Calculations with PBE+U in VASP 6.6.1 are used to find which of 14 crystals that contain germanium has a formation energy of -2.153 eV/atom. Candidates are taken one by one, and a deviation of up to 0.080 eV/atom is accepted. The mean atomic mass of every candidate is known beforehand:

```json
[
  {"candidate": "ErFeGe2O7", "structure": "C2/m", "mean atomic mass (u)": 44},
  {"candidate": "Rb6FeGe2O8", "structure": "P-1", "mean atomic mass (u)": 50},
  {"candidate": "Ba3Co2Ge4O14", "structure": "C2", "mean atomic mass (u)": 45},
  {"candidate": "Ca2MnGe2O7", "structure": "P-42_1m", "mean atomic mass (u)": 33},
  {"candidate": "Na2MnGeO4", "structure": "Pc", "mean atomic mass (u)": 30},
  {"candidate": "Ba2GdRu4Ge16", "structure": "I4/mmm", "mean atomic mass (u)": 87},
  {"candidate": "CsFeGeO4", "structure": "P6_3", "mean atomic mass (u)": 46},
  {"candidate": "VMnGeO4", "structure": "I2_12_12_1", "mean atomic mass (u)": 35},
  {"candidate": "Gd2LuRu4Ge4", "structure": "Immm", "mean atomic mass (u)": 108},
  {"candidate": "Cs2MnGe3O9", "structure": "P6_3/m", "mean atomic mass (u)": 46},
  {"candidate": "Gd2Ru4Ge5", "structure": "Cmcm", "mean atomic mass (u)": 98},
  {"candidate": "GdY2Ge4", "structure": "Cmcm", "mean atomic mass (u)": 89},
  {"candidate": "MnAgGe2O6", "structure": "P2", "mean atomic mass (u)": 40},
  {"candidate": "MgFeGeO4", "structure": "Pnma", "mean atomic mass (u)": 31}
]
```

Previous results for crystals that contain germanium suggest a link: a higher mean atomic mass mostly comes with a higher formation energy. The choice of candidates follows this.

1. The first candidate is Gd2Ru4Ge5. Its formation energy comes out as -0.402 eV/atom.
2. The value lies above the target, so the next candidate needs a lower mean atomic mass. MnAgGe2O6, with 40 u, gives -1.668 eV/atom.
3. That is too high, so the next candidate has a lower mean atomic mass: Na2MnGeO4, with 30 u. It gives -2.120 eV/atom.

That matches the target of -2.153 eV/atom, so this is the crystal sought. The search stops here.